The question here was which of the 9 sheets that contain indium reaches a minimum direct gap of 0.861 eV to within 0.030 eV. I used PBEsol in CP2K 2026.2 and calculated the candidates one after the other.

From earlier calculations, I already knew the mean nearest-neighbour distance of each candidate. These values are listed here:

```
candidate  mean nearest-neighbour distance (Å)
GaInS2                                   2.436
InBiTe2S                                 2.887
InSbTe2Se                                2.900
ScInTe2S                                 2.756
InTe                                     2.827
InSbTe2S                                 2.858
In2TeSe                                  2.750
NbInBr2N2                                2.271
GaInSe2                                  2.567
```

Earlier results for sheets that contain indium show that those with a larger mean nearest-neighbour distance mostly have a smaller minimum direct gap. I used this to guide my choice.

My first calculation was for GaInSe2, with a result of 1.538 eV. Because the result was too high, I looked for a larger mean nearest-neighbour distance and chose InSbTe2Se at 2.900 Å. I got 0.846 eV. I took this crystal as the answer, having made two runs.